**Biaxial strain in its plane needed for a target minimum direct gap in BiSbTe2Se (single layer)**

The question is which biaxial strain in its plane brings the minimum direct gap of BiSbTe2Se (single layer) to 0.876 eV, within 0.009 eV. It is answered with PBE in VASP. The data set covers 0, +1, +2 and +4 % and no other settings.

The search begins at 0 %, with a result of 1.048 eV. The first run used a setting at one end of the range. Its result was too high. Only settings on one side are left. The next run uses +1 % and gives 1.007 eV. A linear estimate places the target at about +4.2 %. So the next run is at +4 %, which gives 0.876 eV. This matches the target of 0.876 eV within the tolerance. The search stops after three runs.